Here the question is which of 9 films with (110) faces that contain selenium reaches an electron affinity of 3.143 eV, within 0.060 eV. We answer it by calculating one candidate after another with revTPSS in VASP 6.6.1. Before these calculations, the crystal structures had been relaxed with PBEsol.

The following table reports the band gap of each candidate as known from earlier calculations.

| candidate | crystal structure | film | band gap (eV) |
|---|---|---|---|
| Zn2TeSe(110) | – | 8 Å, Te at the surface | 1.89 |
| Zn5Se3O2(110) | – | 10 Å, O at the surface | 0.60 |
| Zn5Se3S2(110) | – | 10 Å, S at the surface | 2.02 |
| ZnSe(110) | – | 10 Å, Se at the surface | 2.06 |
| Zn2SeS(110) | – | 8 Å, S at the surface | 2.17 |
| Hg5Te3Se2(110) | – | 12 Å, Se at the surface | 0.33 |
| CsKSe(110) | half-Heusler | 5.7 Å | 2.00 |
| LiInSe2(110) | I-42d | 6.3 Å | 2.08 |
| Zn2SeO(110) | – | 8 Å, O at the surface | 0.68 |

The choice follows a trend from earlier results for films with (110) faces that contain selenium: those with a larger band gap mostly have a smaller electron affinity. First in line is Zn5Se3O2(110), with a calculated electron affinity of 4.621 eV. The value lies above the target, and Zn2TeSe(110), with a larger band gap of 1.89 eV, comes next. The calculation yields 3.163 eV. This crystal is the one the search looks for, so the search ends.